For GeO2 (rutile), the thickness of a film with (100) faces is varied until the ionisation energy comes to 8.266 eV within 0.009 eV. Runs use VASP with RPBE. The structures were relaxed beforehand with LDA. Only the settings 4.4, 6.6, 8.8 and 11 Å are available for runs.

A first run at 8.8 Å yields 8.334 eV. This is too high, and one run does not show which way to go, so a second run is made at 11 Å. It gives 8.269 eV. That is close enough to 8.266 eV, and no further runs are made.